Which pressure brings the lattice parameter b of Ni2Ir2SiGe3 (Pm) to 3.42 Å within 0.01 Å? Runs with PBEsol in GPAW answer this. The available settings are 0, 4, 8, 12 and 16 GPa. No other settings can be run.

The first run, at 0 GPa, gives 3.47 Å. So far the result is too high. We know that pressure usually shortens the lattice parameters. This points to 8 GPa, which gives 3.37 Å. The linear estimate is about 4.0 GPa. We use 4 GPa, the nearest setting, and obtain 3.43 Å. That is close enough to 3.42 Å. The search stops after three runs.